A target band gap among crystals of space group C2/m

Which of 11 crystals of space group C2/m has a band gap of 1.3 eV, within 0.1 eV? To find out, I calculated the band gap with LDA in Elk for one candidate after another. The structures used here had already been relaxed with PBE+D3(BJ). The table below gives the known mean atomic mass of every candidate.

\begin{tabular}{lr}
\hline
candidate & mean atomic mass (u) \\
\hline
MgCdCl4 & 46.42 \\
LiAsI4 & 98.24 \\
ZnCdCl4 & 53.27 \\
InTe & 121.21 \\
ZrSeS & 67.42 \\
TaTe2 & 145.38 \\
Se & 78.97 \\
CdHgCl4 & 75.80 \\
GeSeS & 61.22 \\
Pt3Se4S2 & 107.25 \\
InS & 73.44 \\
\hline
\end{tabular}

For crystals of space group C2/m, the earlier data suggest a pattern: the mean atomic mass and the band gap mostly move in opposite directions. So when I needed a smaller band gap, I looked at candidates with a higher mean atomic mass.

I calculated CdHgCl4 first. The result was 2.1 eV.

The result was above the target, so the next run was LiAsI4, with its higher mean atomic mass of 98.24 u. It gave 1.3 eV.

That matches the target of 1.3 eV within the tolerance, which makes this crystal the one sought. The search took two runs.